The maximum zone-centre phonon frequency without LO shift of ZnO (wurtzite) as a function of pressure

The aim is to find the pressure that brings the maximum zone-centre phonon frequency without LO shift of ZnO (wurtzite) to 550.7 cm⁻¹ within 2.0 cm⁻¹, using PBEsol calculations performed in VASP. The available runs are restricted to the settings 0, 2, 4 and 8 GPa.

Starting at 0 GPa, the calculation returns 532.4 cm⁻¹.
Because the initial run was made at the extreme setting and its value was too low, the search could continue in one direction only. At 4 GPa the value is 551.4 cm⁻¹.
The result agrees with the target of 550.7 cm⁻¹ within the tolerance, so no further run is needed.
The setting for exactly 550.7 cm⁻¹, interpolated between the runs, is about 3.85 GPa.